Ta2InSnS4 (P-6m2): the strain along [0001] under uniaxial stress required for a given density

The strain along [0001] under uniaxial stress at which the density of Ta2InSnS4 (P-6m2) reaches 6.932 g/cm³, within 0.008 g/cm³, was determined by calculations with PET-OMat-S in UPET 0.3.1. Only -1.5, -0.75, 0, +0.75 and +1.5 % are available as settings for these runs.

A first run was made at 0 % and gave 6.997 g/cm³. So far the value is too high. The next setting, +0.75 %, was picked on the side indicated by the fact that stretching a crystal usually lowers its density, and it gave 6.957 g/cm³. A straight line through the last two results gives about +1.22 % for the target. The nearest available setting is +1.5 %, which gave 6.916 g/cm³. The target of 6.932 g/cm³ could not be met within the tolerance. It falls between the results for +0.75 % and +1.5 %, two neighbouring settings, and of these +1.5 % is closer, with 6.916 g/cm³. Interpolating linearly between the two results places the target at about +1.21 %.

Below, each of the runs is listed in the order in which it was done.

| strain (%) | density (g/cm³) |
|---|---|
| 0 | 6.997 |
| 0.75 | 6.957 |
| 1.5 | 6.916 |